Which of 10 elemental crystals has an elastic constant C11 of 156.70 GPa, within 10.00 GPa? The elastic constant C11 is calculated for one candidate at a time with revTPSS in VASP. The table below lists the volume per atom of the candidates, as obtained in earlier calculations.

```
candidate,structure,volume per atom (Å³)
Mo,bcc,15.56
Ti,fcc,16.93
Ta,bcc,17.77
Au,bcc,17.09
Au,fcc,17.04
Cu,fcc,11.20
Y,fcc,31.72
Ir,fcc,14.07
Pd,fcc,14.58
Si,diamond,20.10
```

The choice of the next candidate follows a tendency seen in earlier results for elemental crystals, where a larger volume per atom mostly goes with a lower elastic constant C11.

For Pd, the first candidate, the elastic constant C11 comes out as 246.94 GPa.

With the result above the target, we continue with Au (bcc), whose volume per atom is larger at 17.09 Å³. It gives 166.73 GPa.

Because this is too high, the search moves to Ta, a crystal with a larger volume per atom of 17.77 Å³. Its result is 297.61 GPa.

With Ta, the value moves away from the target rather than toward it, showing that the volume per atom is not the only factor. The search goes on. With the result above the target, we continue with Si, whose volume per atom is larger at 20.10 Å³. It gives 156.72 GPa.

This crystal matches the target of 156.70 GPa within the tolerance and is the one that was looked for.